**Matching a target longitudinal speed of sound within crystals that contain tin**

Using PBE in GPAW 26.7.0, I calculate the longitudinal speed of sound of 14 crystals that contain tin one at a time until one reaches 4.1 km/s within 0.2 km/s. Below, each candidate is listed with its mean atomic mass, which I already have.

```
candidate	structure	mean atomic mass (u)
SnPb2SeS2	P3m1	113
GeSn	wurtzite	96
CsSnI2Cl	Pmmm	108
Li2LaSn	Heusler	68
GeSnS2	Cm	64
FeRu2Sn	Heusler	94
Ba2TiSnO6	Fm-3m	54
Si3Ge2Sn	Imm2	58
ZnCdSn2O6	R3	51
CaCdSn2O6	R3	49
SrSn2PbO6	Fm-3m	63
SiGeSn2O8	Immm	39
Ge2SnO6	C2	40
Si5SnC6	P31m	28
```

For crystals that contain tin, earlier results link a higher mean atomic mass to a lower value of longitudinal speed of sound in most cases. I pick candidates with this in mind.

1. The search begins with FeRu2Sn. Its longitudinal speed of sound is 5.6 km/s.
2. That is too high, so I take a crystal with a higher mean atomic mass next: SnPb2SeS2, whose mean atomic mass is 113 u. It gives 3.0 km/s.
3. Linear estimate from the last two runs: a mean atomic mass of about 105 u. Of those left, CsSnI2Cl (108 u) is nearest and gives 2.4 km/s.
4. The result for CsSnI2Cl moved away from the target, against the rule of thumb, so the mean atomic mass is not all that counts. I continue the search. Since we are below the target, we move to a lower mean atomic mass and try GeSn, with a mean atomic mass of 96 u. This gives 4.0 km/s.

With this crystal the search is complete after four runs.